Point defects in crystals that contain platinum screened for a given change in volume per atom

The question was which of 12 point defects in crystals that contain platinum would give a change in volume per atom of −4.932 %, with a tolerance of 0.200 %. Candidates were calculated one after the other with PBE+D3(BJ) in VASP 6.6.1.

The table below gives the distance to the site's neighbours for each candidate, taken from calculations made earlier.

| candidate | crystal structure | defect | mean distance to neighbours (Å) |
|---|---|---|---|
| Pt2Se3S | P3m1 | Cl-doped, cell of 24 atoms | 2.593 |
| PtSnSeS3 | Pm | Ga-doped, cell of 24 atoms | 2.506 |
| Pt5Te2Se7S | Cm | 7.14% Cl | 2.617 |
| TiPtSnSe6 | P3m1 | Cl-doped, cell of 36 atoms | 2.765 |
| PtSn3Se8 | P2/m | Sb-doped, cell of 24 atoms | 2.776 |
| Pt3TeSe5 | P3m1 | 20% P | 2.438 |
| PtSnS4 | P2/m | Al-doped, cell of 24 atoms | 2.426 |
| PtSnTe4 | P2/m | Sb-doped, cell of 24 atoms | 3.004 |
| PtTeS | P3m1 | 25% Sb | 2.665 |
| Pt2SnSe6 | P-3m1 | S-doped, cell of 36 atoms | 2.612 |
| ZrPtS4 | P3m1 | 2.78% Cl | 2.679 |
| Pt4Te3Se3S2 | P3m1 | As-doped, cell of 36 atoms | 2.486 |

For point defects in crystals that contain platinum, earlier results had shown that the distance to the site's neighbours and the change in volume per atom mostly rose together, with a larger distance to the site's neighbours giving a larger change in volume per atom. We relied on this when choosing.

We started with PtTeS with 25% Sb, which gave 5.946 %. Since the value was too high, the next candidate had a smaller distance to the site's neighbours. This was Al-doped PtSnS4, with a distance to the site's neighbours of 2.426 Å, and it gave −4.952 %. This was the crystal in question, found after two runs.